This section asks which biaxial strain in the (001) plane gives GaAs (zinc blende) a mean nearest-neighbour distance of 2.458 Å, within 0.002 Å, and answers it with PET-MAD-S 1.6 calculations in UPET. Calculations can be done at -1.2, 0, +1.2 and +2.4 % and at no other setting.

The search begins at +2.4 %, with a result of 2.479 Å. It is known that stretching a crystal usually moves its atoms apart. With the current value too high, the search continues at 0 %, which yields 2.457 Å. The result lies close enough to 2.458 Å, so the search stops after two runs. Interpolation between the runs places an exact value of 2.458 Å at about +0.11 %.